**Screening crystals that contain tin by Young's modulus**

We look for a crystal among 8 crystals that contain tin whose Young's modulus is 46 GPa, within 1 GPa. The Young's modulus is calculated with PET-OMAD-S, using UPET 0.3.1, for one candidate after the other.

For each candidate we already have the formation energy from previous calculations:

| candidate | formation energy (eV/atom) |
|---|---|
| Ge2Sn3C (I-4m2) | 0.438 |
| Sn6SeS5 (P-3m1) | −0.459 |
| GaAuSnS4 (I-4) | −0.382 |
| Cu3Ag3SnSb (Pmm2) | 0.071 |
| ZnSnSb2 (I-42d) | −0.021 |
| Ge4SnC (I-4m2) | 0.455 |
| Si8Ge3Sn (C2) | 0.048 |
| Si3Ge6Sn2Pb (Cm) | 0.109 |

The choice of candidate is guided by earlier results for crystals that contain tin, in which a higher formation energy mostly came with a higher Young's modulus. The search starts with ZnSnSb2, which gives 53 GPa. Too high. The next choice is GaAuSnS4, with a lower formation energy of −0.382 eV/atom, and it yields 46 GPa. With a result this close to 46 GPa, this crystal is the answer, found after two runs.